## Selection by volume per atom within a set of crystals that contain phosphorus

The question is which of 12 crystals that contain phosphorus has a volume per atom of 21.30 Å³, within 0.40 Å³. The volume per atom is calculated one candidate at a time with LDA in GPAW 26.7.0.

The table below lists the mean atomic mass of each candidate, which is already known.

```
candidate   structure  mean atomic mass (u)
Al3P2N           P3m1                 26.15
BaAuP        P6_3/mmc                121.76
MoP           WC type                 63.46
B4PN3              Cm                 14.53
Al2Ga2AsP3         Pm                 45.16
In3As2P          Imm2                 87.55
BaLiP           P-62m                 58.41
Ga3As2P         I-4m2                 65.00
CeOs4P12         Im-3                 74.87
SrLiP           P-62m                 41.84
BaPd2P2        I4/mmm                 82.42
AlGa2P3         I-4m2                 43.23
```

Among crystals that contain phosphorus, a higher mean atomic mass mostly goes with a larger volume per atom. The search uses this rule to choose the next candidate.

The first candidate is BaLiP. Its volume per atom comes out as 24.36 Å³. Too high, so we move to a lower mean atomic mass. The candidate is SrLiP, at 41.84 u. The calculation yields 21.11 Å³. This is the crystal that was looked for. No further candidates need to be checked.